**Setting the volume per atom of Sr2IBrCl2 (R3m) by biaxial strain in the (0001) plane**

The target is a volume per atom of 33.96 Å³ for Sr2IBrCl2 (R3m), within 0.02 Å³. To find the biaxial strain in the (0001) plane that gives it, runs with PET-MAD-S 1.6+D3(BJ) in UPET were made. Calculations can only be run at 0, +1.2, +2.4 and +3.6 %.

The search begins at 0 %, which gives 33.70 Å³. Because stretching a crystal usually gives it more volume, a value that is too low calls for a move toward +1.2 %. The run there gives 33.81 Å³. From a linear estimate through the last two runs, the target lies at about +2.8 %. The closest setting, +2.4 %, gives 33.95 Å³. The target of 33.96 Å³ is met within the tolerance, and no further runs are needed.